# Screening crystals of two elements for a target shear modulus

The task is to find which of 12 crystals of two elements has a shear modulus of 124.0 GPa, within 4.0 GPa. The shear modulus is calculated for one candidate at a time with MACE-MPA-0 in MACE 0.3.16.

Values of the mean nearest-neighbour distance, known from earlier calculations, are available for every candidate:

```
candidate    structure  mean nearest-neighbour distance (Å)
TaB2          I4_1/amd                               1.9974
Al7Co             Pmmm                               2.6496
FeCo         CsCl type                               2.4743
WMo3              C2/m                               2.7321
ZnS          rock salt                               2.5463
MoO2          P4_2/mnm                               2.0162
NbO2            rutile                               2.0248
MgTe       zinc blende                               2.8097
Mn3Si         P6_3/mmc                               2.4695
GdB6             Pm-3m                               1.8383
ScAs         rock salt                               2.7456
V7Co            I4/mmm                               2.5483
```

In crystals of two elements, the shear modulus is mostly lower when the mean nearest-neighbour distance is larger, as earlier results show. The search uses this trend to pick candidates.

1. The first candidate is TaB2, with a shear modulus of 254.7 GPa.
2. To lower the result, the search moves to a larger mean nearest-neighbour distance, choosing WMo3 (2.7321 Å). Its result is 122.2 GPa.

This crystal is the one that was looked for, and the search ends after two runs.